Searching among elemental crystals for a given Fermi velocity

Among 12 elemental crystals, the aim is to find one whose Fermi velocity is 3.9 ×10⁵ m/s, within 0.4 ×10⁵ m/s. Each candidate is calculated in turn with AM05 using Quantum ESPRESSO 7.5.

The following values of mean nearest-neighbour distance come from earlier calculations on the candidates.

<table>
<tr><th>candidate</th><th>structure</th><th>mean nearest-neighbour distance (Å)</th></tr>
<tr><td>Ti</td><td>hcp</td><td>2.84</td></tr>
<tr><td>Fe</td><td>bcc</td><td>2.41</td></tr>
<tr><td>Mo</td><td>fcc</td><td>2.80</td></tr>
<tr><td>Al</td><td>hcp</td><td>2.83</td></tr>
<tr><td>Mn</td><td>fcc</td><td>2.44</td></tr>
<tr><td>Ag</td><td>fcc</td><td>2.87</td></tr>
<tr><td>Pt</td><td>fcc</td><td>2.76</td></tr>
<tr><td>Ni</td><td>fcc</td><td>2.44</td></tr>
<tr><td>Ni</td><td>I4/mmm</td><td>2.39</td></tr>
<tr><td>Co</td><td>bcc</td><td>2.39</td></tr>
<tr><td>Ta</td><td>bcc</td><td>2.84</td></tr>
<tr><td>Au</td><td>R-3m</td><td>2.86</td></tr>
</table>

Earlier results for elemental crystals show that those with a larger mean nearest-neighbour distance mostly have a higher Fermi velocity. This guides the choice of the next candidate. The first candidate is Mo, with a Fermi velocity of 5.6 ×10⁵ m/s. The result is above the target. The next candidate, Pt, has a smaller mean nearest-neighbour distance of 2.76 Å and gives 4.4 ×10⁵ m/s. Since the value is too high, the search turns to a smaller mean nearest-neighbour distance, choosing Mn (2.44 Å). It gives 4.2 ×10⁵ m/s. Since the value is within the tolerance, this crystal is the answer, and no further crystals need to be checked.